**Setting the mean nearest-neighbour distance of ZnCdO2 (Cm) by adjusting the biaxial strain in the (001) plane**

Using VASP 6.6.1 at the r2SCAN level, I search for the biaxial strain in the (001) plane that brings the mean nearest-neighbour distance of ZnCdO2 (Cm) to 2.008 Å, with a tolerance of 0.001 Å. The settings available to me were -4.5, -3, -1.5 and 0 %, and I have no results in between.

I start at 0 % and obtain 2.027 Å. At this point my result was too high. It is known that stretching a crystal usually moves its atoms apart, so the next setting I chose was -1.5 %, and it yielded 2.021 Å.

The last two runs, joined by a straight line, put the target at roughly -4.7 %. At -4.5 %, the nearest available setting, I find 2.008 Å. This matches the target of 2.008 Å within the tolerance, so I stopped the search after three runs.